The question was at which strain along [001] under uniaxial stress the minimum direct gap of CdGeP2 (I-42d) reaches 1.90 eV, within 0.01 eV. I answered it with MGGAC calculations in VASP. Relaxation of the structures was done earlier, with HSE06. The setup allows runs at -1.5, -1, -0.5 and 0 %, but not at any other setting.

First I tried 0 % and got 1.99 eV. After the first result came back too high at an end of the range, the search could only go one way. -0.5 % was next in line and returned 1.95 eV.

The last two runs, joined by a straight line, point to roughly -1.12 %. I used -1 %, the closest available, and it gave 1.90 eV. That was close enough, so the search ended after three runs.